**Selecting a crystal by electron affinity among single layers that contain selenium**

Among 12 single layers that contain selenium, a crystal with an electron affinity of 2.944 eV, within 0.060 eV, is sought. Each electron affinity comes from an HSE06 calculation in VASP, done one candidate after another. PBE was used beforehand to relax the crystal structures.

Earlier calculations give the band gap for each candidate, as listed below.

```
candidate    band gap (eV)
Hf4Se7S              1.351
ZrHfSe4              1.216
SnSe2                1.417
Ge6Pb2Se5S3          1.375
Pt3Se2S4             2.330
Zr2TeSe3             0.881
Bi6TeSe3S5           1.547
ZrSn3Se8             0.885
Sn2Se3S              1.423
SiSe2                3.696
GeSe2                1.540
ZrHf2SeS5            1.787
```

Among single layers that contain selenium, a larger band gap has mostly gone with a smaller electron affinity in earlier results. The search uses this as a guide.

The search begins with ZrHfSe4, which gives 4.908 eV. SiSe2 follows, as its band gap of 3.696 eV is larger and the last result was too high. The result is 2.945 eV. After two runs, the search ends with SiSe2, whose result of 2.945 eV meets the target of 2.944 eV.